### Finding the share of Se replaced by Te that gives PtSnSe2S2 (single layer) a chosen mean nearest-neighbour distance

We look for the share of Se replaced by Te at which the mean nearest-neighbour distance of PtSnSe2S2 (single layer) reaches 2.57 Å, within 0.01 Å, using PET-OMat-S in UPET. Runs can only be done at 0, 25, 50, 75 and 100 %.

First, at 0 %: 2.49 Å.

Starting from an extreme setting left just one direction open once the first value proved too low. Next in line is 25 %, which yields 2.51 Å.

The direction was right, so we push on to 50 %, which gives 2.53 Å.

The linear estimate from the last two runs is about 100 %. At 100 %, the nearest setting available, the result is 2.57 Å.

Since this falls within the tolerance, no further run is needed.